Target: a density of 11.65 g/cm³ for TaVN2 (P-6m2), within 0.04 g/cm³. The biaxial strain in the (0001) plane is varied. Runs use PET-OMAD-S in UPET. Runs are available only at -2, -1, 0, +1 and +2 %.

Starting at 0 % gives 11.25 g/cm³. Current value: too low. It is known that stretching a crystal usually lowers its density. That points to -2 %, which gives 11.62 g/cm³. That is close enough to 11.65 g/cm³. Search done after two runs.